Finding the share of S replaced by Se that gives Sb2S3 (single layer) a chosen lattice parameter a

Calculations with PBEsol in VASP 6.6.1 are used to find the share of S replaced by Se at which the lattice parameter a of Sb2S3 (single layer) comes to 3.927 Å, within 0.008 Å. For this question the available settings are 0, 16.7, 66.7, 83.3 and 100 %. No other values can be computed.

A first run is made at 83.3 %. It gives 3.913 Å. This lies below the target. To see which way the value moves, a second run is made at 66.7 %, which gives 3.889 Å.

Following a straight line through the last two runs, the target lies near 93 %. The next run uses 100 %, the nearest setting, and gives 3.932 Å. The target, 3.927 Å, is reached within the tolerance, so the search ends.